Finding a crystal with a given minimum direct gap among crystals of space group R-3m

The task is to find, among 10 crystals of space group R-3m, a crystal with a minimum direct gap of 3.501 eV. The tolerance is 0.100 eV. The calculations use r2SCAN in GPAW, one candidate at a time. We already have the volume per atom of each candidate from earlier calculations. The values are as follows.

| candidate | volume per atom (Å³) |
|---|---|
| NaCuBr2 | 22.5 |
| NaAuBr2 | 25.4 |
| Ba2PCl | 35.7 |
| NaAgBr2 | 25.4 |
| TlBiS2 | 27.2 |
| GaAlN2 | 8.9 |
| SiGe | 21.5 |
| CaGa2As2 | 23.1 |
| NaRhO2 | 10.9 |
| NaAsF4 | 12.6 |

Earlier results for crystals of space group R-3m show a pattern. Those with a larger volume per atom mostly have a smaller minimum direct gap. This guides our choice among them.

The first crystal tried is CaGa2As2. The result is 0.230 eV. Since the result is too low, the next candidate has a smaller volume per atom. It is NaRhO2, whose volume per atom is 10.9 Å³. The calculation gives 1.766 eV. The result is too low. The search moves to a smaller volume per atom. The next candidate is GaAlN2, at 8.9 Å³. It yields 3.491 eV. The result lies within the tolerance. So this is the crystal sought.